**Searching over the biaxial strain in the (001) plane to reach a target band gap for SiGe (zinc blende)**

In this example we wanted to know at which biaxial strain in the (001) plane the band gap of SiGe (zinc blende) reached 0.384 eV, within 0.010 eV. We answered this with PBEsol calculations in GPAW 26.7.0. We restricted ourselves to -2.4, -1.6, -0.8 and 0 %, because no calculations could be carried out at any other setting.

As a starting point we chose 0 %. The result was 0.470 eV. We had started at one end of the range, and the result there was already too high. Because no setting lay further out on that side, the search could only continue in the other direction. The next run used -1.6 % and returned 0.282 eV. The last two runs defined a straight line, which met the target at about -0.73 %. We chose -0.8 % as the nearest setting, and it gave 0.377 eV. The value lay within the tolerance, and the search was complete after three runs.